Finding the strain along [0001] under uniaxial stress that gives ZnBeS2 (P3m1) a target minimum direct gap

Which strain along [0001] under uniaxial stress gives ZnBeS2 (P3m1) a minimum direct gap of 3.713 eV, within 0.020 eV? We address this with r2SCAN calculations in Quantum ESPRESSO 7.5. The geometries come from an earlier relaxation with PBEsol. Calculations are available only at 0, +1, +2 and +3 %.

At 0 %, the first calculation yields 3.832 eV. At the edge of the available range, the first setting gives a value above the target. The search is thus restricted to one side. Setting +2 % is tried next and yields 3.598 eV. A linear estimate from the last two runs points to about +1.0 %. We run the closest available setting, +1 %. This yields 3.722 eV. With this result inside the tolerance, the search stops.